The task is to find, among 16 crystals that contain molybdenum, one whose mean nearest-neighbour distance is 2.5392 Å within 0.0090 Å. The mean nearest-neighbour distance comes from PBE+D3(BJ) calculations in GPAW, run for one candidate at a time.

The table below gives the known mean atomic mass of each candidate.

| candidate | mean atomic mass (u) |
|---|---|
| WMoTeSe3 (P3m1) | 107.38 |
| ReMoS4 (Pmma) | 68.40 |
| MoGeP2F4 (Amm2) | 38.31 |
| Nb2Mo2Te3Se5 (Pm) | 96.28 |
| NbMo3Se4S4 (Pm) | 68.74 |
| Ta2NbMoSe8 (P3m1) | 98.54 |
| CrMoGe2Te6 (R3) | 105.88 |
| TiMoSe2S2 (P3m1) | 60.98 |
| Nb3MoS8 (R3m) | 52.60 |
| Mo4Se7S (Cm) | 80.72 |
| TiVWMoS8 (Pmm2) | 52.92 |
| TaMoS4 (P-6m2) | 67.52 |
| MoSe2 (CdI2 type) | 84.63 |
| W3MoTe4Se4 (Pmm2) | 122.81 |
| WMo3Se5S3 (P3m1) | 80.23 |
| WMoSe4 (P-6m2) | 99.28 |

The choice follows a trend seen in earlier results for crystals that contain molybdenum: those with a higher mean atomic mass mostly have a larger mean nearest-neighbour distance as well. For Mo4Se7S, the first candidate, the result is 2.4935 Å. To bring the value up, the next candidate has a higher mean atomic mass: MoSe2 (84.63 u). The result is 2.5438 Å. With this result inside the tolerance, the search is complete after two runs.